## Finding a crystal with a given work function among films that contain lithium

Which of 12 films that contain lithium has a work function of 3.1 eV, within 0.1 eV? I calculate the work function with PBE in CP2K, one candidate at a time. For each candidate, the mean nearest-neighbour distance from earlier calculations is:

```
candidate,crystal structure,film,mean nearest-neighbour distance (Å)
LiAg(0001),–,"10 Å, Ag at the surface",2.7254
Li5Mg2(110),–,"11 Å, Mg at the surface",2.8769
LiNi2AgP2(100),–,"8 Å, Ag at the surface",2.3169
LiAg2(0001),P-3m1,13.6 Å,2.7536
Li3Y2(11-20),–,"8 Å, Y at the surface",3.0572
LiHf3Ge2(101),–,"8 Å, Li at the surface",2.7142
Li2Y3Ga4(11-20),–,"13 Å, Li at the surface",2.6974
LiGaNi2P2(100),–,"8 Å, Ga at the surface",2.3643
Li5Sn2(0001),R-3m,19.8 Å,2.8598
LiZn(111),Fd-3m,14.0 Å,2.6175
LiCdNi2P2(100),–,"8 Å, Cd at the surface",2.3564
Li5Sc2(110),–,"11 Å, Sc at the surface",3.0245
```

Earlier results for films that contain lithium show that those with a larger mean nearest-neighbour distance mostly have a smaller value of work function. I use this to choose the next candidate.

I start with LiCdNi2P2(100), which gives 4.5 eV. That is too high, so I take a crystal with a larger mean nearest-neighbour distance next: Li5Mg2(110), whose mean nearest-neighbour distance is 2.8769 Å. It gives 3.6 eV. Too high, so I move to a larger mean nearest-neighbour distance and pick Li3Y2(11-20) (3.0572 Å). The result is 3.1 eV. That matches the target of 3.1 eV within the tolerance, and I stop after three runs.